To find the biaxial strain in the (001) plane at which Ga2HgS4 (Ama2) has a density of 4.887 g/cm³ (within 0.007 g/cm³), I did a series of r2SCAN runs with VASP 6.6.1. Bear in mind that the only settings available for runs are -1.2, 0, +1.2 and +2.4 %.

The first run, at 0 %, gave 4.830 g/cm³. Because stretching a crystal usually lowers its density, a value that is too low tells you which side of the range to search. I therefore went to -1.2 % and got 4.883 g/cm³. That falls within the tolerance, so no further runs were needed.